**Finding a target volume per atom among crystals that contain tin**

Calculations in MACE with MACE-MPA-0 give the volume per atom of one candidate at a time. The search covers 13 crystals that contain tin. The target is 19.867 Å³, within 0.600 Å³. Each candidate comes with a known mean atomic mass:

| candidate | mean atomic mass (u) |
|---|---|
| SnSO (Imma) | 55.6 |
| BaAu2SnO4 (P-3m1) | 89.2 |
| Si5GeSn2 (Pm) | 56.3 |
| SnC (P6_3mc) | 65.4 |
| SnPb3Te2Se2 (C2/m) | 144.2 |
| Si5Ge4Sn3 (P31m) | 65.6 |
| Nb6AlSnC2 (Fm-3m) | 72.7 |
| La3Rh3Sn2Sb (Amm2) | 120.5 |
| LuAuSn (half-Heusler) | 163.5 |
| MgCu2SnS4 (I-4) | 49.8 |
| Na2SnSbCO7 (P2_1/m) | 34.2 |
| In4Au4Sn3Sb (Pm) | 143.8 |
| SiGe3Sn6 (R3m) | 95.8 |

The choice is guided by earlier results. In crystals that contain tin, a higher mean atomic mass mostly comes with a larger volume per atom.

The first candidate is Nb6AlSnC2. Its volume per atom comes out at 15.609 Å³. Below target, so the search turns to a higher mean atomic mass. SiGe3Sn6 has 95.8 u and gives 30.078 Å³. Draw a straight line through the last two results. It reaches the target near a mean atomic mass of 79.5 u. The closest remaining candidate is BaAu2SnO4 (89.2 u), which gives 19.566 Å³. Close enough. This is the crystal with a result near 19.867 Å³, and no more candidates are needed.